### Protocol: setting the strain normal to the plane of Sn4TeSe3 (Cmmm) through the biaxial strain in the (010) plane

We look for the biaxial strain in the (010) plane that brings the strain normal to the plane of Sn4TeSe3 (Cmmm) to 0.270 % within 0.030 %, calculating with mBEEF in VASP. Within this protocol, a run can be made at each of -2.4, -1.2, +1.2 and +2.4 %, and at no setting outside this list.

A first calculation at +2.4 % returns -0.367 %.

The present result is too low, and a crystal that is stretched in a plane usually gets thinner across it. This points to -1.2 % as the next setting. There the value comes out at 0.149 %.

From the last two results a linear estimate of -2.0 % follows. The nearest available setting to this is -2.4 %, which gives 0.253 %.

This value satisfies the tolerance, so the protocol stops at this point.